An effective hole mass of 0.635 mₑ, to within 0.010 mₑ, is sought among 10 sheets that contain sulfur. Each candidate in turn is calculated with PBE in GPAW. Each structure had first been relaxed with PBEsol. The following table lists the minimum direct gap of the candidates, drawn from calculations carried out earlier.

| candidate | minimum direct gap (eV) |
|---|---|
| Sb2Te2S | 0.908 |
| Ge5SnSe3S3 | 1.147 |
| HgSbSeS2 | 1.084 |
| Ti2Se3S | 0.425 |
| Mo2Se3S | 1.584 |
| As2S3 | 2.233 |
| GaIn2Sb3S9 | 1.298 |
| Mo3Se2S4 | 1.712 |
| W2Se3S | 1.695 |
| PtSnS4 | 1.780 |

Earlier results for sheets that contain sulfur show that those with a larger minimum direct gap mostly have a larger effective hole mass. This trend, which holds for sheets that contain sulfur, guides the choice of candidates.

Beginning with PtSnS4, the result is 0.489 mₑ. The value is too low. A crystal with a larger minimum direct gap is taken next, As2S3 (2.233 eV), and gives 0.644 mₑ. Being within the tolerance, this crystal satisfies the search, and no further candidates are examined.